For MgZnO2 (P3m1), we search for the thickness of a film with (11-20) faces that gives an electron affinity of 3.59 eV within 0.01 eV. The calculations use PBE in GPAW 26.7.0. A relaxation with PBEsol provides the crystal structures used here. Calculations are possible at 4.9, 6.5, 8.2 and 9.8 Å and at no intermediate or further settings.

At 8.2 Å, the first run yields 3.54 eV.

To find the direction from a value that is too low, we add a run at 4.9 Å, which yields 3.41 eV.

The last step goes the wrong way, so we turn to 9.8 Å, on the other side, and obtain 3.59 eV.

The result meets the target within the tolerance, and the search stops after three runs.